## Finding a crystal with a given elastic constant C13 among crystals that contain gallium

We have 9 crystals that contain gallium. We want one with an elastic constant C13 of 47.8 GPa, give or take 3.0 GPa. Each candidate is calculated separately with PET-OMAD-S+D3(BJ) in UPET 0.3.1. Before we start, let us look at what is known. Earlier calculations provide the volume per atom of each candidate. The table lists them.

| candidate | structure | volume per atom (Å³) |
|---|---|---|
| AlGa4Sb5 | R3m | 27.6 |
| AlGa2As3 | I-4m2 | 22.1 |
| ScGaN2 | R-3m | 10.1 |
| Al2Ga2Te2SeS | P3m1 | 25.1 |
| Ga6As5P | P3m1 | 21.5 |
| GaAlN2 | R-3m | 8.7 |
| Al2GaIn2N5 | R3m | 12.4 |
| Sc2Al3GaN6 | P3m1 | 9.2 |
| Sc2Ga3InN6 | P-3m1 | 10.3 |

Earlier results for crystals that contain gallium show a trend. Those with a larger volume per atom mostly have a lower elastic constant C13. We use this to guide our choice.

1. The search starts at Sc2Ga3InN6. There the elastic constant C13 is 102.4 GPa.
2. The result is above what we want. We turn to Ga6As5P, which has a larger volume per atom of 21.5 Å³. Its calculation gives 31.7 GPa.
3. The result is below what we want. We turn to Al2GaIn2N5, which has a smaller volume per atom of 12.4 Å³. Its calculation gives 94.5 GPa.

After three runs, the search has not found the crystal it was looking for. The search rule and the results so far both point to a volume per atom between 12.4 Å³ and 21.5 Å³. We checked the remaining candidates against this range. None of them falls inside it. For comparison, the closest result was 31.7 GPa, for Ga6As5P.